### Screening crystals that contain germanium by density

The question is which of 14 crystals that contain germanium has a density of 10.69 g/cm³, within 0.30 g/cm³. The density is calculated with PBE in the unnamed code, one candidate at a time.

What is known beforehand is the mean atomic mass of each candidate, as given below.

```
candidate         mean atomic mass (u)
Ni7IrSi6Ge2 (Pm)                    57
TiCo4Ge (P-6m2)                     59
Si7Ge (Cm)                          34
FeCo3Si3Ge (R3)                     49
TiVSi2Ge2 (P2)                      50
Pd3PtSi3Ge (Pm)                     84
Ge2SnSe3 (C2/m)                     83
Ti3Ir3SiGe2 (P3)                    99
Pt7IrSi6Ge2 (Pm)                   117
Mg2HgGeO4 (R3m)                     48
Co2Pt2SiGe (Pm)                    101
HfGe5N8 (Pm)                        47
GeSnO4 (P2_1)                       43
MgGeN2 (P3m1)                       31
```

Within crystals that contain germanium, previous results suggest that a higher mean atomic mass usually comes with a higher density, so the mean atomic mass serves as a guide.

First to be calculated is Pd3PtSi3Ge, which comes out at 8.97 g/cm³. That is too low, so a crystal with a higher mean atomic mass is chosen next: Ti3Ir3SiGe2, whose mean atomic mass is 99 u. It gives 10.77 g/cm³. With this the result falls inside the tolerance, which identifies the crystal that was looked for.